To find a crystal among 9 films with (100) faces whose ionisation energy equals 7.46 eV within 0.10 eV, we calculated the ionisation energy candidate by candidate using HSE06 in the unnamed code. Values of the band gap for all candidates are available from earlier calculations and are listed below.

```
candidate	crystal structure	film	band gap (eV)
Cu2SiS3(100)	Cmc2_1	5.4 Å	2.724
TeO2(100)	P2_12_12_1	10.7 Å	3.950
Ba2Cu2O3(100)	C2/m	6.5 Å	3.057
Sr5TeSe4(100)	I4/m	14.9 Å	2.859
Sr3SiO(100)	Pnma	3.5 Å	0.443
ZnP2(100)	Pna2_1	13.8 Å	2.170
AlAgHg2S4(100)	I-42m	5.8 Å	3.076
ZnAlNO(100)	Pca2_1	11.0 Å	3.014
HfO2(100)	P2_1/c	15.1 Å	5.332
```

Earlier results for films with (100) faces show that those with a larger band gap mostly also have a higher ionisation energy, and this trend guided the choice among the candidates.

1. The search started with Sr5TeSe4(100), whose ionisation energy comes out as 4.92 eV.
2. As the value lies below the target, the search continued with HfO2(100), which has a larger band gap of 5.332 eV and gives 8.25 eV.
3. As the value lies above the target, the search continued with AlAgHg2S4(100), which has a smaller band gap of 3.076 eV and gives 7.01 eV.
4. A straight line through the last two results puts the target at a band gap of about 3.895 eV. Of those left, TeO2(100) comes nearest (3.950 eV), and it gives 7.41 eV.

With agreement within the tolerance, this crystal is the one sought, found after four runs.